At which biaxial strain in the (111) plane does the minimum direct gap of K2NaAlF6 (Fm-3m) come to 7.27 eV, within 0.02 eV? Calculations with PBE+D3(BJ) in VASP answer this. The calculations use crystal structures relaxed beforehand with another method, PBEsol. Only the settings -2, -1, 0, +1 and +2 % are available for this search.

The initial setting is -2 %, and the result is 7.33 eV. The first result, from a setting at the end of the range, lies above the target. The remaining settings all lie on one side, and the search picks -1 % from them. This run returns 7.26 eV. This result is close enough to 7.27 eV, and the search ends after two runs. Exactly 7.27 eV would follow at about -1.14 %, by interpolation between the runs.